The biaxial strain in the (0001) plane is sought at which GeSnSe2 (R-3m) has a volume per atom of 23.670 Å³, with a tolerance of 0.020 Å³. Calculations with PBEsol in GPAW decide the question. Only the settings -1, -0.5, 0, +0.5 and +1 % can be computed.

At -1 % the calculation yields 23.501 Å³. The setting -0.5 % is chosen next, since the value so far is too low and stretching a crystal usually gives it more volume. The calculation at -0.5 % gives 23.624 Å³. The previous step did not go far enough, so the setting is moved on in the same direction, to 0 %. This gives 23.748 Å³. Between the neighbouring settings -0.5 % and 0 % the result passes 23.670 Å³, yet both results lie outside the tolerance. The best available setting is -0.5 %, giving 23.624 Å³. A linear estimate puts the target at roughly -0.31 %.

Every run from the preceding description appears in the table below, in sequence.

```json
[
  {"strain (%)": -1, "volume per atom (Å³)": 23.501},
  {"strain (%)": -0.5, "volume per atom (Å³)": 23.624},
  {"strain (%)": 0, "volume per atom (Å³)": 23.748}
]
```